I wanted to find out which of 9 crystals of space group P-4m2 that contain oxygen had a band gap of 2.1 eV, within 0.2 eV. The candidates were calculated one at a time with PBEsol in the unnamed plane-wave code. For each candidate, the formation energy was known from earlier calculations. The values were as follows.

```
candidate	formation energy (eV/atom)
Si3GeO8	-2.5032
ZrSi3O8	-2.9001
TiSi3O8	-2.8735
TaBiO4	-2.0384
CaZnO2	-2.1169
Zn3CdO4	-1.3339
BiSbO4	-1.1107
Cd2SeO	-0.7346
HfSi3O8	-2.9125
```

Earlier results for crystals of space group P-4m2 that contain oxygen showed that those with a higher formation energy mostly had a smaller band gap, and this was used to guide the choice of candidates. The first calculation was for HfSi3O8, and the result was 4.8 eV. This was too high, so a crystal with a higher formation energy was chosen next: CaZnO2, whose formation energy was −2.1169 eV/atom. It gave 1.3 eV. A straight line through the last two results put the target at a formation energy of about −2.2988 eV/atom. Of the remaining candidates, Si3GeO8 came closest, with −2.5032 eV/atom, and it gave 4.8 eV. The search was stopped because no untried candidate had a formation energy between −2.5032 eV/atom and −2.1169 eV/atom, which was the range where the results and the search rule placed the wanted crystal. The nearest value found was 1.3 eV, for CaZnO2.